### Selection from crystals of space group P4/nmm that contain nitrogen on the basis of basal-plane Drude plasma energy

For a set of 11 crystals of space group P4/nmm that contain nitrogen, a candidate with a basal-plane Drude plasma energy of 5.22 eV, within 0.08 eV, was sought. The calculations were performed with VASP 6.6.1 and PBEsol, one candidate at a time. For each candidate, the volume per atom obtained in earlier calculations is summarized in the table below.

```
candidate	volume per atom (Å³)
VWN	10.91
TiWN	11.73
TaNbN	12.85
TaVN	11.38
ZrWN	14.20
TaRuN	11.79
RuMoN	11.65
MoSbN	16.62
TiTaN	12.44
HfNbN	13.72
NbRuN	12.40
```

For crystals of space group P4/nmm that contain nitrogen, earlier results indicate that the basal-plane Drude plasma energy is mostly lower when the volume per atom is larger. This relation was applied in selecting the candidates. The first candidate was TaVN, for which a basal-plane Drude plasma energy of 5.77 eV was obtained. As the value was too high, TiWN was taken next because of its larger volume per atom of 11.73 Å³. A value of 6.20 eV was obtained. The value for TiWN runs against the assumed trend and lies further from the target, which shows that more than the volume per atom is involved. Further candidates were considered. A crystal with a larger volume per atom was required, since the result was too high. For TaNbN, with 12.85 Å³, the calculation yielded 6.27 eV. The result for TaNbN moved away from the target, contrary to the rule of thumb, which indicates that the volume per atom is not the only factor. The search was nevertheless continued. Since the value exceeded the target, ZrWN, with a larger volume per atom of 14.20 Å³, was calculated next, yielding 4.48 eV. According to a linear estimate, the target corresponded to a volume per atom of about 13.64 Å³. The next candidate was HfNbN (13.72 Å³), which gave 5.15 eV. Agreement within the tolerance was thereby obtained, and the search among the crystals was ended after five runs.